Using SIESTA 5.4.2 with PBE+D3(BJ), we calculate the ionisation energy of 14 films with (100) faces, one at a time, until one reaches 5.69 eV within 0.20 eV. Before the calculations, the structures were relaxed using PBE. We start from the band gap of the candidates, as found in earlier calculations.

| candidate | crystal structure | film | band gap (eV) |
|---|---|---|---|
| Ga2TeS2(100) | I4_1md | 14.5 Å | 1.8 |
| InAlN2(100) | Pna2_1 | 14.4 Å | 1.0 |
| ZnCd2Te3(100) | I-4m2 | 4.6 Å | 2.2 |
| K4I2O(100) | I4/mmm | 5.4 Å | 1.7 |
| ZnCd2Se3(100) | I-4m2 | 6.4 Å | 1.7 |
| MgZnO2(100) | Pmn2_1 | 6.6 Å | 2.3 |
| Al3Ga2As5(100) | I-4m2 | 4.1 Å | 1.9 |
| SiGeO4(100) | P2_1 | 4.4 Å | 4.2 |
| CdSO4(100) | Pmn2_1 | 9.9 Å | 2.7 |
| Al2Ga3Sb5(100) | I-4m2 | 4.4 Å | 1.1 |
| Rb2S3(100) | Cmc2_1 | 15.1 Å | 1.4 |
| B2Te5(100) | I4/m | 16.0 Å | 0.6 |
| ZnSiN2(100) | Pna2_1 | 13.2 Å | 2.1 |
| GeO2(100) | rutile | 4.5 Å | 2.4 |

For films with (100) faces, earlier results suggest that the ionisation energy is mostly higher where the band gap is larger, and the search follows this trend.

We start with CdSO4(100), which gives 7.33 eV. The result is above the target. Next is Ga2TeS2(100), with a smaller band gap of 1.8 eV, giving 5.21 eV. The result is below the target. Next is ZnSiN2(100), with a larger band gap of 2.1 eV, giving 5.32 eV. Since the value falls short, we try GeO2(100), whose band gap is larger at 2.4 eV. It gives 8.39 eV. A straight line through the last two results puts the target at a band gap of about 2.1 eV. The closest remaining candidate is ZnCd2Te3(100) (2.2 eV), which gives 5.35 eV. The value is too low, and MgZnO2(100), having a larger band gap of 2.3 eV, is therefore examined. It gives 5.66 eV. The search ends here, since this crystal is the one that matches 5.69 eV.